Finding the biaxial strain in the (001) plane that gives BaSrTi2O6 (Amm2) a chosen in-plane stress

The aim is to find the biaxial strain in the (001) plane that brings the in-plane stress of BaSrTi2O6 (Amm2) to -3.8 GPa within 0.8 GPa. We calculate this with SevenNet-l3i5+D3(BJ) in SevenNet 0.13.0. We compute this quantity only at -2.4, -1.2, +1.2 and +2.4 %.

The first run, at +2.4 %, gives 7.1 GPa. The value so far is too high. Since more stretching needs more tensile stress, the next run uses -1.2 %, which gives -4.1 GPa.

This result lies within the tolerance, and the search ends. By interpolation between the runs, the exact target of -3.8 GPa corresponds to about -1.10 %.